The volume per atom of Al3Cu3Ir2 (P-6m2) as a function of pressure

Using PBE in VASP, we look for the pressure at which Al3Cu3Ir2 (P-6m2) reaches a volume per atom of 14.63 Å³, allowing a deviation of 0.03 Å³. Runs exist for 0, 2, 4, 6 and 8 GPa and for no other settings, so the question has to be answered on this grid.

Our first run is at 8 GPa. It gives 14.14 Å³. As pressure lowers the volume per atom, and the present value is too low, the search moves towards 4 GPa. With this setting we obtain 14.46 Å³.

The linear estimate from the last two runs is about 1.9 GPa. The nearest available setting is 2 GPa, and there the value is 14.63 Å³. Since this lies within the tolerance, no further runs are needed. In total the search took three runs.